For MoS2 (P6_3/mmc), we are looking for the biaxial strain in the (0001) plane that gives a maximum zone-centre phonon frequency without LO shift of 460.06 cm⁻¹ within 0.70 cm⁻¹. Each run is a PBE+D3(BJ) calculation in VASP. For now, the set of settings we can run is limited to -1, 0, +1 and +2 %.

First up is the run at 0 %, which gives 469.47 cm⁻¹. That is too high, and one run doesn't tell us which way to go, so we tried +1 % next. It gives 465.04 cm⁻¹.

From the last two points, a straight line hits the target at roughly +2.1 %. The closest setting on offer is +2 %, with a result of 460.38 cm⁻¹. This is close enough to the target of 460.06 cm⁻¹, and we stop after three runs.

For reference, the full set of runs follows in the order they were carried out.

```
strain (%),"max. phonon at Γ, no LO shift (cm⁻¹)"
0,469.47
1,465.04
2,460.38
```